To see at which thickness of a film with (11-20) faces InCu2Sb (P-6m2) attains a density of states near the Fermi level of 0.494 states/eV per atom, within 0.010 states/eV per atom, we run a sequence of calculations with AM05 in SIESTA. The calculations are limited to a fixed set of settings, namely 6.3, 8.4, 10.5 and 12.6 Å, and no values in between are available.

At 6.3 Å, the starting point, the result is 0.575 states/eV per atom. With the first run at one end of the range and its value too high, there is only one direction left to search. 10.5 Å comes next and yields 0.410 states/eV per atom. Since the results at 6.3 Å and 10.5 Å bracket the target, the next run is at 8.4 Å, in between. We obtain 0.499 states/eV per atom. With this the target of 0.494 states/eV per atom is reached within the tolerance, and the search ends after three runs.